### Screening crystals that contain indium for a target estimated Vickers hardness

To find a crystal among 9 crystals that contain indium whose estimated Vickers hardness equals 7.1 GPa within 0.2 GPa, we calculated the estimated Vickers hardness candidate by candidate using PET-OMat-S in UPET 0.3.1. The candidates and their volume per atom, taken from earlier calculations, are summarised in the following table.

| candidate | structure | volume per atom (Å³) |
|---|---|---|
| AlGaIn2Sb4 | R3m | 33.279 |
| In6Sb5P | Pmm2 | 34.681 |
| In6Sb5As | Cm | 35.348 |
| GaInB6Sb8 | Amm2 | 21.439 |
| GaInN2 | P3m1 | 13.904 |
| AlGaIn2BSb5 | C2 | 29.762 |
| AlIn2Sb3 | I-4m2 | 34.280 |
| Ga3InAsN3 | P3m1 | 15.431 |
| Ga2InP3 | P6_3mc | 22.710 |

Among crystals that contain indium, earlier results indicate that a larger volume per atom is mostly accompanied by a lower estimated Vickers hardness. This relation was used to select the next candidate.

1. We began with In6Sb5As, for which the calculation yields 2.8 GPa.
2. This is below the target, so we turned to a crystal with a smaller volume per atom, namely Ga2InP3 (22.710 Å³), which gives 6.0 GPa.
3. The value falls short of the target, and we therefore selected GaInB6Sb8, whose volume per atom of 21.439 Å³ is smaller. Its calculation gives 7.0 GPa.

This crystal is therefore the one sought, and the search ended after three runs.